Matching a target mean nearest-neighbour distance within a set of crystals that contain titanium

Suppose we need a crystal with a mean nearest-neighbour distance of 2.6086 Å, within 0.0300 Å, and we have 14 crystals that contain titanium to choose from. The mean nearest-neighbour distance is calculated with PBEsol in the unnamed plane-wave code, one candidate at a time. To guide the search, we use the mean atomic mass, which is already known for every candidate and is listed in the following table.

| candidate | mean atomic mass (u) |
|---|---|
| TiO2 (Pbca) | 26.6 |
| SrSc2TiO6 (Pmc2_1) | 32.1 |
| Ti3Mo2 (R-3m) | 67.1 |
| Ti2Co3Pt2Ir (C2/m) | 106.9 |
| TiNb2C (P6_3/mmc) | 61.4 |
| MgTi2PbO6 (Pmm2) | 42.3 |
| TiSiC2 (P3m1) | 25.0 |
| TiNi (Cmcm) | 53.3 |
| TiZnCu2S4 (I-42m) | 46.1 |
| HfTiAl4 (F-43m) | 55.7 |
| TiTaWC3 (P3m1) | 74.8 |
| TiNbMo2 (Cmmm) | 83.2 |
| Ti2Ni3Ge (C2) | 57.4 |
| Ti2Si3Ge (C2) | 42.1 |

A helpful pattern comes from earlier results for crystals that contain titanium: when the mean atomic mass is higher, the mean nearest-neighbour distance is mostly larger too. We use this to decide where to look.

For TiZnCu2S4, the first candidate, the result is 2.2745 Å.

Since the result is too low, the next candidate should have a higher mean atomic mass. TiTaWC3, at 74.8 u, gives 2.1718 Å.

With TiTaWC3, the value went the wrong way, so the mean atomic mass cannot be the only thing that counts. The search goes on. Since the result is too low, the next candidate should have a higher mean atomic mass. Ti2Co3Pt2Ir, at 106.9 u, gives 2.6158 Å.

At 2.6158 Å, Ti2Co3Pt2Ir meets the target, and we reached it after three runs.